We seek the biaxial strain in the (0001) plane at which the band gap of SnSeS (P6_3mc) reaches 0.88 eV within 0.01 eV, using calculations with r2SCAN+D3(BJ) in GPAW 26.7.0. Before the calculations, each structure was relaxed with PBE+D3(BJ). Calculations are available only at -0.8, 0, +0.8 and +1.6 %.

At 0 %, the first run yields 0.84 eV. This is too low, and one run does not show which way to go, so a second run is made at +0.8 %. It gives 0.78 eV. From a straight line through the last two results, the target lies at about -0.53 %. We run at -0.8 %, the nearest setting available, and obtain 0.88 eV. The result matches the target of 0.88 eV within tolerance, and no further runs are needed.